Sought is the biaxial strain in the (001) plane that brings the density of Si2GeN4 (Imma) to 4.56 g/cm³, to within 0.01 g/cm³, as calculated with GFN1-xTB in tblite 0.8.0. Only the following settings are available: -0.8, 0, +0.8 and +1.6 %.

At 0 %, the first run gives 4.65 g/cm³. The value so far is too high. Since stretching a crystal usually lowers its density, the next setting is +1.6 %, which gives 4.56 g/cm³. Here the result meets the target of 4.56 g/cm³ within the tolerance, and the search is finished.